### Finding the biaxial strain in the (11-20) plane that gives W4Mo3N7 (P-6m2) the mean nearest-neighbour distance we want

Suppose we want the mean nearest-neighbour distance of W4Mo3N7 (P-6m2) to be 2.1628 Å, give or take 0.0020 Å. What biaxial strain in the (11-20) plane is needed? Calculations with PBEsol, using VASP, will tell us. Runs are possible at -2.4, -1.2, 0, +1.2 and +2.4 %, and at no other settings in between or beyond these.

We begin at -1.2 %, which gives 2.1433 Å.

So far the value is too low. Since stretching a crystal usually moves its atoms apart, the next setting to try is 0 %, which gives 2.1628 Å.

That falls within the tolerance, and the search is complete.